The task is to find the pressure that brings the lattice parameter a of HfWTeS3 (P3m1) to 3.4341 Å, within 0.0020 Å. Each run is a PBE+D3(BJ) calculation in GPAW 26.7.0. Only the settings 0, 0.5, 1, 1.5 and 2 GPa are open to us.

First run: at 0 GPa, the result is 3.4435 Å. So far the value is too high. We know that pressure usually shortens the lattice parameters. The search therefore moves to 1 GPa. The result is 3.4256 Å. Fitting a straight line to the last two runs gives about 0.53 GPa. So the next run is at 0.5 GPa. It gives 3.4345 Å. This falls within the tolerance. No further runs are needed.